Runs with PBEsol in the unnamed plane-wave code are used to find the biaxial strain in the (0001) plane at which Ru2B3 (P6_3/mmc) reaches a mean nearest-neighbour distance of 2.0347 Å. A deviation of up to 0.0010 Å is accepted. We can run at -1, -0.5, 0, +0.5 and +1 %. No other settings are possible.

We start at 0 %. The result is 2.0436 Å. The value so far is too high. We know that stretching a crystal usually moves its atoms apart. This points to -0.5 % as the next setting. It gives 2.0380 Å. Drawing a straight line through the last two results gives about -0.79 %. The nearest setting we can use is -1 %. There the value is 2.0324 Å. The search ends without a match. Settings -1 % and -0.5 % are neighbours, and 2.0347 Å falls between their results. Neither lies within the tolerance. Closest is -1 %, which gives 2.0324 Å. Interpolating between the two results gives about -0.79 %.